At which strain along [010] under uniaxial stress does the uniaxial stress of CoNi2PtSi4 (Pm) reach 1.428 GPa, within 0.200 GPa? Calculations with PBEsol in VASP 6.6.1 are used to find it. No settings other than -1.6, -0.8, +0.8 and +1.6 % can be run.

The first run, at +0.8 %, gives 0.854 GPa. The result so far is too low, and more stretching needs more tensile stress. This points to +1.6 %. Result: 1.795 GPa. The search ends without a match. Interpolating linearly between +0.8 % and +1.6 % puts 1.428 GPa near +1.29 %, but no available setting lies there. +1.6 % comes closest, at 1.795 GPa.